Among 12 crystals that contain cadmium, one is sought with a maximum zone-centre phonon frequency without LO shift of 236.66 cm⁻¹, within 30.00 cm⁻¹. Since each maximum zone-centre phonon frequency without LO shift must be calculated with MACE-MPA-0 in MACE, the candidates are taken one by one. The mean nearest-neighbour distance of each candidate is known from earlier calculations and is listed in the following table.

<table>
<tr><th>candidate</th><th>mean nearest-neighbour distance (Å)</th></tr>
<tr><td>Cd2AsCl (P3m1)</td><td>2.65</td></tr>
<tr><td>HfAl2CdO6 (P-3m1)</td><td>1.92</td></tr>
<tr><td>TbGaCd2 (Heusler)</td><td>3.09</td></tr>
<tr><td>TlCdSbS (R3m)</td><td>2.73</td></tr>
<tr><td>CdHgPCl (Pmm2)</td><td>2.53</td></tr>
<tr><td>LiCdPO4 (I-4)</td><td>1.72</td></tr>
<tr><td>Zn5CdTeS5 (P3m1)</td><td>2.41</td></tr>
<tr><td>Mg2Zn2CdSe5 (R3m)</td><td>2.54</td></tr>
<tr><td>Na2CdGeO4 (Pmm2)</td><td>2.13</td></tr>
<tr><td>Zn2Cd4Se3S3 (P-3m1)</td><td>2.73</td></tr>
<tr><td>LaCdPO (R-3m)</td><td>2.48</td></tr>
<tr><td>Ca3Li3CdPb (R-3m)</td><td>3.37</td></tr>
</table>

Among crystals that contain cadmium, a larger mean nearest-neighbour distance has mostly been found together with a lower maximum zone-centre phonon frequency without LO shift in earlier results. The search makes use of this.

The calculation for LiCdPO4, the first candidate, yields 953.45 cm⁻¹. The result exceeds the target. The next candidate therefore has a larger mean nearest-neighbour distance: TbGaCd2 (3.09 Å), which gives 128.80 cm⁻¹. Since the value lies below the target, Zn2Cd4Se3S3 follows, with its smaller mean nearest-neighbour distance of 2.73 Å. It yields 243.23 cm⁻¹. Since this is within the tolerance, this crystal is the one that was looked for.